Problem: find the biaxial strain in the (001) plane for which the mean nearest-neighbour distance of ZnCdO2 (Cm) equals 2.0236 Å within a tolerance of 0.0005 Å. Calculations use PET-MAD-S 1.6 in UPET 0.3.1. Consider only -2, -1, 0, +1 and +2 %, since runs at any other setting are not possible here.

A first calculation at 0 % gives 2.0211 Å.

The current result is too low. It is known that stretching a crystal usually moves its atoms apart. The search therefore moves to +2 %, which gives 2.0257 Å.

A linear estimate based on the last two runs gives about +1.1 %. At +1 %, the nearest available setting, the result is 2.0235 Å.

The tolerance is satisfied, and the search is complete.